**Searching films with (001) faces for a chosen density of states near the Fermi level**

The question was which of 11 films with (001) faces had a density of states near the Fermi level of 0.9 states/eV per atom, within 0.1 states/eV per atom. We calculated the density of states near the Fermi level one candidate at a time, with r2SCAN+rVV10 in the unnamed plane-wave code.

The table below gave the mean nearest-neighbour distance for every candidate, taken from earlier calculations.

```
candidate      crystal structure                     film  mean nearest-neighbour distance (Å)
Th2BiSb(001)                   –  13 Å, Bi at the surface                                 3.17
Ga4Ni3(001)                 C2/m                    4.6 Å                                 2.37
NiSi(001)                   Pnma                   11.0 Å                                 2.26
ZrAg(001)                 P4/nmm                   13.1 Å                                 2.88
Th2SnSb(001)                   –  13 Å, Sn at the surface                                 3.14
NiPdSiGe(001)             P2_1/m                    6.0 Å                                 2.34
ThSb(001)              rock salt                   18.9 Å                                 3.13
ZrRuP(001)                  Pnma                   10.9 Å                                 2.48
Hf2Cd(001)                I4/mmm                   13.7 Å                                 3.05
Cu(001)                      fcc                   19.6 Å                                 2.50
Sr2FeO3(001)                Immm                   12.4 Å                                 2.16
```

Earlier results for films with (001) faces showed that those with a larger mean nearest-neighbour distance mostly had a higher density of states near the Fermi level. We used that to guide the choice.

The first candidate was Ga4Ni3(001), and its density of states near the Fermi level came out as 0.5 states/eV per atom.

With the result below the target, we chose Hf2Cd(001), which had a larger mean nearest-neighbour distance at 3.05 Å, and got 1.1 states/eV per atom.

From the last two results, a straight line gave about 2.82 Å as the mean nearest-neighbour distance to aim for. Among the remaining crystals ZrAg(001) was closest, at 2.88 Å, and it gave 1.0 states/eV per atom.

That result met the target, and we were done after three runs.